### Screening crystals that contain antimony for a target effective electron mass

Calculations with LDA in FLEUR, done for one candidate at a time, are used to find which of 11 crystals that contain antimony has an effective electron mass of 0.356 mₑ, within 0.010 mₑ. All calculations use structures relaxed beforehand with PBEsol. Earlier calculations give the following values of minimum direct gap for the candidates.

\begin{tabular}{lrr}
\hline
candidate & structure & minimum direct gap (eV) \\
\hline
Al2SbAs & R3m & 0.332 \\
K2TaSbO6 & Fm-3m & 2.583 \\
Na2BiSbO6 & R3 & 0.732 \\
SrSb2O6 & P-31m & 3.176 \\
Ba2AlSbO6 & Fm-3m & 1.494 \\
TaSbN2O & Fmmm & 0.354 \\
Al2InSb3 & P3m1 & 0.509 \\
CaMg2Sb2 & P-3m1 & 1.317 \\
Ca3SbN & Pm-3m & 0.323 \\
TaFeSb & half-Heusler & 1.520 \\
Sr2SbCl & P3m1 & 1.079 \\
\hline
\end{tabular}

In earlier results for crystals that contain antimony, those with a larger minimum direct gap were mostly the ones with a larger effective electron mass. This is used to pick the next candidate.

Starting with Al2SbAs, the calculation gives 0.084 mₑ. The next candidate, TaFeSb, has a larger minimum direct gap (1.520 eV), as the last result was too low. It gives 0.331 mₑ. Too low. Moving to a larger minimum direct gap, the next choice is K2TaSbO6 (2.583 eV), which yields 0.363 mₑ. The target of 0.356 mₑ is met within the tolerance by this crystal, and no further candidates are needed.